### Adjustment of biaxial strain in the (100) plane to set the in-plane stress of W3MoSe4S4 (Cm)

Sought: the biaxial strain in the (100) plane that gives W3MoSe4S4 (Cm) an in-plane stress of 1.83 GPa ± 0.40 GPa. Method: PBE+D3(BJ). Program: VASP. Calculations are available only at -1.6, -0.8, +0.8 and +1.6 %.

The search begins at -0.8 % with a result of -2.14 GPa.

It is known that more stretching needs more tensile stress. As the value so far is too low, the search continued with +1.6 %. The result was 3.91 GPa.

By a linear estimate from the two latest runs, the target lies at about +0.77 %. The run is made at +0.8 %, the nearest possible setting, and gives 2.01 GPa.

This meets the target within the tolerance. No further runs were made.